The aim was to find, among 12 crystals of space group I4/mmm that contain cobalt, a crystal whose density of states near the Fermi level equals 1.307 states/eV per atom to within 0.040 states/eV per atom. Each candidate was calculated in turn using PBE in VASP 6.6.1. Earlier calculations provide the volume per atom of each candidate. These are collected in the following table.

```
candidate  volume per atom (Å³)
AlCo2Ni                    11.4
GdCo2Si2                   14.9
TmCo2Si2                   14.6
FeCo4                      11.1
Co                         11.0
Co3Pd2Pt2                  13.6
ZrCo2Si6                   14.9
Co2PdPt                    13.4
InCo2Ni                    13.2
SrCaCo2O4                  12.6
CoPd2Si6                   15.0
HfCo2Pt2                   15.8
```

In previous work on crystals of space group I4/mmm that contain cobalt, crystals with a larger volume per atom were found for the most part to have a lower density of states near the Fermi level. This observation informed the order in which candidates were examined.

We began with ZrCo2Si6, for which the density of states near the Fermi level was calculated to be 0.456 states/eV per atom. The result lies below the target. The next candidate, AlCo2Ni, has a smaller volume per atom (11.4 Å³) and gave 1.213 states/eV per atom. Joining the last two results by a straight line gives a volume per atom of approximately 11.0 Å³ for the target. The candidate nearest to this, Co (11.0 Å³), returned 1.316 states/eV per atom. As the value lies within the tolerance, this is the crystal sought, found after three runs.